**Matching a required bulk modulus within a set of crystals of space group P-4m2**

The aim is to find, among 12 crystals of space group P-4m2, one with a bulk modulus of 95.2 GPa to within 6.0 GPa. I compute the bulk modulus for one candidate at a time using PET-MAD-S 1.6 in UPET. The table gives the mean nearest-neighbour distance of every candidate, as obtained in earlier calculations.

```
candidate  mean nearest-neighbour distance (Å)
InBAsP                                  2.2565
Rb3KBi8                                 3.4982
Cd4TeSeS2                               2.6104
MoSiC2                                  1.9334
HgCdTe2                                 2.8390
MgCdSe2                                 2.5953
HfSiC2                                  1.9841
In2PN                                   2.2989
Al4Bi3As                                2.6648
TaW7                                    2.6124
KYCdN2                                  2.4647
Ni2NF                                   1.8702
```

In earlier results for crystals of space group P-4m2, candidates with a larger mean nearest-neighbour distance mostly showed a lower bulk modulus. I choose the next candidate accordingly.

I begin with MgCdSe2 and find a bulk modulus of 47.9 GPa. The result falls short of the target. I therefore choose InBAsP, whose mean nearest-neighbour distance is smaller at 2.2565 Å, and obtain 92.6 GPa. The value agrees with 95.2 GPa within the tolerance, so this crystal is the answer to the search.